# The strain along [100] under uniaxial stress that gives SnSiO4 (C2) a chosen uniaxial stress

At which strain along [100] under uniaxial stress does SnSiO4 (C2) have a uniaxial stress of -0.39 GPa, to within 0.07 GPa? We address this with PET-OMat-S calculations in UPET. The set of possible settings was limited to -2, -1, +1 and +2 %.

A first calculation at +1 % returns 0.34 GPa. The value obtained so far is too high. Since more stretching needs more tensile stress, the search moves to -2 %. This run gives -0.70 GPa. Fitting a straight line to the last two runs points to about -1.1 %. We take -1 % as the nearest option. The result is -0.34 GPa. This value meets the target of -0.39 GPa within the tolerance. The search is complete.